Among 9 oxygen vacancies in crystals that contain oxygen, we look for a defect formation energy of 6.328 eV, within 0.100 eV. The defect formation energy of each candidate is calculated in turn, with PBEsol in VASP 6.6.1.

The following table gives the maximum shift of a host atom for each candidate, as obtained in earlier calculations.

| candidate | crystal structure | defect | max. shift of a host atom (Å) |
|---|---|---|---|
| Zr2SiGeO8 | I-4 | O vacancy (next to 1 Ge), cell of 23 atoms | 0.344 |
| BaSr4O5 | Immm | O vacancy (site 3 of 3), cell of 29 atoms | 0.095 |
| Ga4GeO8 | C2/m | O vacancy (next to 4 Ga), cell of 25 atoms | 0.458 |
| Mg2GeO4 | spinel | O vacancy, cell of 27 atoms | 0.160 |
| HfTiO4 | P2_12_12 | O vacancy (next to 1 Hf and 2 Ti), cell of 23 atoms | 0.139 |
| InAgPt3O8 | R3m | O vacancy (site 4 of 4), cell of 25 atoms | 0.742 |
| Ba2CaWO6 | I4/m | O vacancy (6-fold site), cell of 29 atoms | 0.107 |
| BaSrO2 | C2/m | O vacancy, −3.6% biaxial strain in the (11-20) plane, cell of 35 atoms | 0.127 |
| TiGe2SnO8 | Cmmm | O vacancy (next to 2 Ge and 1 Ti), cell of 23 atoms | 0.160 |

Among oxygen vacancies in crystals that contain oxygen, a larger maximum shift of a host atom has mostly gone with a lower defect formation energy in earlier results. This tells us where to look first.

We begin with the O vacancy in Zr2SiGeO8, which gives 3.948 eV. That is too low, so we turn to a crystal with a smaller maximum shift of a host atom: the O vacancy in Ba2CaWO6, with 0.107 Å. It gives 6.104 eV. Since we are below the target, we move to a smaller maximum shift of a host atom. The candidate is the O vacancy in BaSr4O5 (0.095 Å), and it gives 6.449 eV. After three runs, the search ends without a match. The results so far, together with the rule that guided the search, place the wanted crystal at a maximum shift of a host atom between 0.095 Å and 0.107 Å, but none of the untried candidates falls in that range. The closest result was that of the O vacancy in BaSr4O5, at 6.449 eV.